# Searching among crystals that contain aluminium for a prescribed minimum direct gap

Among 12 crystals that contain aluminium, a crystal with a minimum direct gap of 5.48 eV within 0.10 eV is sought. The candidates are calculated one after another with rSCAN in GPAW 26.7.0. Prior to these calculations, the structures were relaxed with PBEsol. Known values of the mean atomic mass for the candidates are collected in the following table.

```json
[
  {"candidate": "Al4AsP3 (P-4m2)", "mean atomic mass (u)": 34.47},
  {"candidate": "AlGa2Sb3 (I-4m2)", "mean atomic mass (u)": 88.62},
  {"candidate": "AlGaIn2O6 (Cm)", "mean atomic mass (u)": 42.23},
  {"candidate": "GaAlAs2 (P3m1)", "mean atomic mass (u)": 61.64},
  {"candidate": "LaScAlInO6 (I-4)", "mean atomic mass (u)": 42.17},
  {"candidate": "InAlN2 (P-4m2)", "mean atomic mass (u)": 42.45},
  {"candidate": "Al2AsP (R3m)", "mean atomic mass (u)": 39.96},
  {"candidate": "AlGaTlP3 (Imm2)", "mean atomic mass (u)": 65.67},
  {"candidate": "AlBN2 (P3m1)", "mean atomic mass (u)": 16.45},
  {"candidate": "BaHfAl2O6 (R32)", "mean atomic mass (u)": 46.58},
  {"candidate": "AlGaIn2O6 (P-6m2)", "mean atomic mass (u)": 42.23},
  {"candidate": "AlGaCu2O4 (P-3m1)", "mean atomic mass (u)": 35.97}
]
```

Earlier results indicate that, within crystals that contain aluminium, the minimum direct gap mostly falls as the mean atomic mass rises: those with a higher mean atomic mass have a smaller minimum direct gap. The search was directed on this basis.

For Al4AsP3, the first crystal calculated, the minimum direct gap comes out as 1.82 eV.

To raise the result, a crystal with a lower mean atomic mass is selected: AlBN2 (16.45 u). Its calculation yields 5.47 eV.

This crystal is therefore the one that was sought, and the search was concluded after two runs.